Band gap of Si3GeC4 (P3m1) as a function of biaxial strain in the (0001) plane

The task is to determine the biaxial strain in the (0001) plane that brings the band gap of Si3GeC4 (P3m1) to 2.35 eV, allowing a deviation of 0.01 eV. Each run is an r2SCAN calculation in VASP. Consider only -1.5, -1, -0.5 and 0 %, since runs at any other setting are not possible here.

Start with −1 %. The result is 2.29 eV. Since the value is too low and one run does not fix the direction, a second point is taken at −0.5 %. It gives 2.32 eV. A straight line through the last two runs reaches the target at about 0.00 %. The nearest available setting is 0 %, which gives 2.34 eV. Since this agrees with the target 2.35 eV within the tolerance, the search stops here.